## A worked example: the lattice parameter c of Si2Sn3Pb3 (Pmm2) as a function of the pressure

Here we want to know what pressure brings the lattice parameter c of Si2Sn3Pb3 (Pmm2) to 13.57 Å, within a tolerance of 0.01 Å. Each step is a calculation with PET-OMat-S using UPET 0.3.1. For this question, the allowed settings are 0, 0.5, 1 and 2 GPa. A run at any other setting is not possible.

Our first try is at 2 GPa, and it gives 13.44 Å. So far the value is too low. Since pressure usually shortens the lattice parameters, the next setting should lie on the side this points to, so we try 0.5 GPa. It gives 13.58 Å. Here the result matches the target of 13.57 Å within the tolerance, and the search ends. For a finer answer, interpolation between the runs puts exactly 13.57 Å at roughly 0.607 GPa.